This search looks for a band gap of 1.4 eV, within 0.1 eV, among 10 crystals that contain carbon. Each candidate is calculated in turn with RPBE+D3 in GPAW 26.7.0. Structural relaxation preceded these calculations and used PBE.

For guidance, the known mean atomic mass of each candidate appears below.

```
candidate    structure  mean atomic mass (u)
Li2CO3            C2/m                    12
Na3LiC2O6           Cm                    16
NaLi3C2O6         C2/m                    14
Si2CO6            C222                    18
SiC               P3m1                    20
Na2CO3            C2/m                    18
Si4GeC5             Cm                    25
NaLiCO3           C2/m                    15
Sn2CO6            C222                    38
SiC        zinc blende                    20
```

The choice of candidates follows a trend in earlier results for crystals that contain carbon. There, a higher mean atomic mass mostly comes with a smaller band gap.

The search begins with Li2CO3. Its band gap is 4.6 eV.

The value lies above the target, so we move to a higher mean atomic mass. Si4GeC5 has 25 u and gives 1.5 eV.

The search is complete after two runs, as this crystal meets the target within the tolerance.